**Determination of the biaxial strain in the (010) plane at which K2Sn2Se5 (C2/c) reaches a target minimum direct gap**

This search determines the biaxial strain in the (010) plane that brings the minimum direct gap of K2Sn2Se5 (C2/c) to 2.480 eV, within 0.007 eV. Calculations use PBE0@PBE and are performed in GPAW. Structures used in these calculations had been relaxed with PBEsol. Runs are available only at the following settings: -1, 0, +1 and +2 %.

The initial calculation at 0 % yields 2.502 eV. Since the value exceeds the target and a single point gives no slope, a run at +1 % follows. Result: 2.466 eV. The search ends without a setting that satisfies the tolerance. Adjacent settings 0 % and +1 % bracket the target of 2.480 eV, but both miss it by more than the tolerance. +1 % comes closest, with 2.466 eV. By linear interpolation, the target would be reached at about +0.6 %.